Pd (fcc): reaching a target mean nearest-neighbour distance by varying the share of Pd replaced by Au

Here I looked for the share of Pd replaced by Au that gives Pd (fcc) a mean nearest-neighbour distance of 2.9418 Å, allowing a deviation of 0.0080 Å. All runs used PET-OMat-S in UPET. Keep in mind that we can only run the calculations at 0, 25, 50, 75 and 100 %, so the answer has to be one of those settings.

The first run, at 25 %, gives 2.8239 Å. That lies below the target, and from one run there is no way to know the right direction. So I checked 75 %, and it gives 2.8977 Å. The value moved toward the target, though not far enough. Going further, to 100 %, gives 2.9384 Å. That is within the tolerance, so the search stops here.